## The volume per atom of MnAl2Ni (P4/mmm) as a function of biaxial strain in the (100) plane

The question for MnAl2Ni (P4/mmm) is which biaxial strain in the (100) plane puts its volume per atom at 12.16 Å³, allowing 0.03 Å³ either way. We find out with MACE-MPA-0 calculations in MACE 0.3.16. Only the settings -4.5, -3, -1.5 and 0 % were available for the calculations.

We start at -3 %, which gives 12.27 Å³.

The value so far is too high. Since stretching a crystal usually gives it more volume, the next setting should lie on the side that corrects this, so we try -4.5 %, which gives 12.15 Å³.

That is close enough to the target of 12.16 Å³, and the search stops after two runs.

Between the runs, an interpolation gives about -4.38 % for exactly 12.16 Å³.